Here we search 11 crystals that contain fluorine for a minimum direct gap of 1.96 eV. The tolerance is 0.20 eV. We calculate one candidate after the other with HSE06 in VASP. The geometry of each crystal was relaxed earlier, using rev-vdW-DF2.

Here is the mean atomic mass of each candidate. These values are already known.

| candidate | structure | mean atomic mass (u) |
|---|---|---|
| LiBiNF | P3m1 | 62.2 |
| GeF2 | Pnma | 36.9 |
| CuBiNF | P3m1 | 76.4 |
| AuBiNF | P3m1 | 109.7 |
| Sn2OF2 | C2/m | 58.3 |
| GeF2 | rutile | 36.9 |
| GeF2 | fluorite | 36.9 |
| AgBiNF | P3m1 | 87.5 |
| Sn4AsClF4 | Cm | 66.1 |
| GeF2 | P2_12_12_1 | 36.9 |
| CuSn2SbF8 | P4mm | 47.9 |

Earlier results for crystals that contain fluorine show that those with a higher mean atomic mass mostly have a smaller minimum direct gap. We use this to guide the choice.

First candidate: GeF2 (P2_12_12_1). Its minimum direct gap is 5.62 eV. That is too high. So next we pick a crystal with a higher mean atomic mass: AgBiNF, at 87.5 u. It gives 2.08 eV. So the search ends here, after two runs. This is the crystal we wanted.